The task is to find the share of W replaced by Re at which W3MoTe8 (Pm) has a formation energy of -0.036 eV/atom, within 0.004 eV/atom. The runs use PBE+D3(BJ) in VASP 6.6.1. Runs can be made only at 0, 33.3, 66.7 and 100 %. Settings in between cannot be run.

A first calculation at 66.7 % yields -0.074 eV/atom. The result is below the target. To find the direction, a second run is made at 33.3 %. Result: -0.096 eV/atom. The last step went the wrong way. The next run is at 100 %, on the other side. It gives -0.037 eV/atom. The tolerance is met. The search stops here.

Below is every run from the text above, in the order of calculation.

| share replaced (%) | formation energy (eV/atom) |
|---|---|
| 66.7 | -0.074 |
| 33.3 | -0.096 |
| 100 | -0.037 |